The question is simple: for which share of Ge replaced by Si does the mean nearest-neighbour distance of Pt2Ge (P-62m) come to 2.432 Å, within a margin of 0.004 Å? Calculations with PBE in VASP supply the answer. The choice is limited, as the calculations can be carried out only at 0, 33.3, 66.7 and 100 %.

A first calculation at 33.3 % comes out at 2.487 Å. This is above the target, but one run alone cannot say in which direction to move. A second run at 0 % gives 2.511 Å. The step took us in the wrong direction. Going the other way, to 66.7 %, yields 2.482 Å. The direction was right but the step too short, so the next run goes further, to 100 %, and yields 2.431 Å. Close enough to the target of 2.432 Å, that result ends the search.